### Tuning the density of Ge3Bi2O9 (P6_3/m) by biaxial strain in the (11-20) plane

At which biaxial strain in the (11-20) plane does the density of Ge3Bi2O9 (P6_3/m) reach 6.37 g/cm³, within 0.02 g/cm³? This was determined by rev-vdW-DF2 calculations in VASP 6.6.1. Calculations are available only at -3.6, -2.4, -1.2 and 0 %.

The search begins at -3.6 %, where the result is 6.47 g/cm³. The result up to this point is too high. Given that stretching a crystal usually lowers its density, the setting -2.4 % is taken next, and it gives 6.36 g/cm³. This value meets the target within the tolerance, and the search is therefore complete.